### Mean nearest-neighbour distance of Pb6SeS5 (C2/m) as a function of biaxial strain in the (001) plane

The task is to determine the biaxial strain in the (001) plane at which the mean nearest-neighbour distance of Pb6SeS5 (C2/m) reaches 2.966 Å, within 0.003 Å. This is addressed by calculations with PBEsol in VASP. Only the following settings can be evaluated: -1.5, 0, +1.5 and +3 %.

At -1.5 %, the initial run gives 2.918 Å. With the result too low, the next setting is chosen on the side indicated by physics: stretching a crystal usually moves its atoms apart. The run at +1.5 % returns 2.965 Å. The result is close enough to the target, and the search stops after two runs.